### Picking one of the crystals of space group C2 by its band gap

In this exercise we look among 9 crystals of space group C2 for one with a band gap of 5.141 eV, within 0.070 eV. The band gap is calculated for one candidate at a time with PBEsol in CP2K 2026.2. The following table shows the mean nearest-neighbour distance for each candidate, as obtained in earlier calculations.

| candidate | mean nearest-neighbour distance (Å) |
|---|---|
| Na2TaNbO6 | 2.039 |
| Li2ZnSiSe2S2 | 2.275 |
| GeC3O8 | 1.416 |
| ZrSi2O6 | 1.666 |
| Li2TaNbO6 | 1.981 |
| K2TaNbO6 | 2.094 |
| LaYTaNbO8 | 1.968 |
| AgAu2Pt3 | 2.784 |
| La3YTa2Nb2O16 | 1.972 |

We can guide the search with a trend seen in earlier results for crystals of space group C2: where the mean nearest-neighbour distance is larger, the band gap is mostly smaller.

We begin the search with Li2TaNbO6, obtaining a band gap of 3.783 eV.

That falls short of the target, so we move to ZrSi2O6, which has a smaller mean nearest-neighbour distance of 1.666 Å. The calculation gives 5.117 eV.

The search among the crystals is complete, since this one meets the target of 5.141 eV.